## Finding the biaxial strain in the (001) plane that gives SiGeO4 (Cmmm) a chosen density

Runs with rigid-ion Morse in LAMMPS 22 Jul 2025 are used to find the biaxial strain in the (001) plane that brings the density of SiGeO4 (Cmmm) to 5.087 g/cm³, within 0.008 g/cm³. The choice is limited to -0.8, 0, +0.8 and +1.6 %, since runs are possible only there.

The first run, at -0.8 %, gives 5.193 g/cm³. So far the result is too high, and stretching a crystal usually lowers its density. The search therefore continues with +0.8 %, giving 5.088 g/cm³. That lies close enough to the target of 5.087 g/cm³, and the search stops here.